**Looking through sheets that contain iodine for a target value of electron affinity**

Goal: among 12 sheets that contain iodine, find one with an electron affinity of 5.3 eV (tolerance 0.1 eV). Each candidate is calculated separately in GPAW at the PBE+D3(BJ) level.

Each candidate already has a calculated band gap. These are:

| candidate | form | band gap (eV) |
|---|---|---|
| TiPbI3Cl3 | single layer | 1.2 |
| CuAgI2 | single layer | 1.7 |
| MgZnI4 | 2 layers | 2.0 |
| LiAuI4 | 2 layers | 0.6 |
| YIO | 2 layers | 3.5 |
| SbAsI6 | single layer | 2.1 |
| Bi2PICl2 | single layer | 1.2 |
| HgI2 | 2 layers | 1.5 |
| MgCdI4 | single layer | 2.3 |
| CdGeI4 | 2 layers | 1.9 |
| NaGeI3 | 2 layers | 2.6 |
| AgI | 2 layers | 1.6 |

For sheets that contain iodine, earlier results link a larger band gap with a smaller electron affinity in most cases. Candidates are picked with this in mind.

Run 1 is CuAgI2. Result: 3.3 eV. To bring the value up, LiAuI4 is chosen (band gap 0.6 eV, smaller). Result: 5.3 eV. This is the crystal that was looked for, so the search stops here.